### Selecting from crystals that contain sodium by volume per atom

We calculate the volume per atom of 11 crystals that contain sodium one after another, with MACE-MPA-0+D3(BJ) in MACE, until one lands within 0.600 Å³ of 13.036 Å³. The mean atomic mass of every candidate is already known:

| candidate | structure | mean atomic mass (u) |
|---|---|---|
| K4NaAgCl6 | Cmmm | 41.7 |
| Na2MgSn | P6_3/mmc | 47.2 |
| NaMnO2 | P-1 | 27.5 |
| Na2GeS3 | Cmc2_1 | 35.8 |
| NaSbO3 | R3c | 38.5 |
| Na2BH4ClO4 | P4/nmm | 13.4 |
| Na2SO4 | Fddd | 20.3 |
| NaLiCr2F8 | Immm | 23.8 |
| KNaLi2Te2 | Pmma | 55.2 |
| NaCa2LiSi2H2O8 | P1 | 18.5 |
| Na2O | Pn-3m | 20.7 |

In crystals that contain sodium, a higher mean atomic mass usually comes with a larger volume per atom, according to earlier results. The search relies on this. The search begins with K4NaAgCl6, whose volume per atom is 27.581 Å³. Since the value is too high, we choose NaCa2LiSi2H2O8, whose mean atomic mass is lower at 18.5 u. Its result is 11.324 Å³. A straight line through the last two results puts the target at a mean atomic mass of about 20.9 u. Of the remaining candidates, Na2O comes closest (20.7 u) and gives 20.299 Å³. That is too high, so the next candidate has a lower mean atomic mass: Na2SO4, at 20.3 u. It gives 12.711 Å³. The value falls within the tolerance, which makes this the crystal the search looks for.